NbMoN2 (P-3m1): density as a function of strain along [0001] under uniaxial stress

The question addressed was at what strain along [0001] under uniaxial stress the density of NbMoN2 (P-3m1) would be 8.74 g/cm³, with a tolerance of 0.01 g/cm³. It was answered by a series of PBE calculations in GPAW 26.7.0. Only the settings -3, -2, -1 and 0 % were accessible to the calculations.

At 0 %, the initial calculation yielded 8.65 g/cm³. The current value was too low, and because stretching a crystal usually lowers its density, the search turned to the side this implied. At -1 % the result was 8.69 g/cm³. A straight line through the last two results reached the target at about -2.3 %. The nearest available setting was -2 %, which gave 8.73 g/cm³. The value was within the tolerance, so the search concluded after three runs.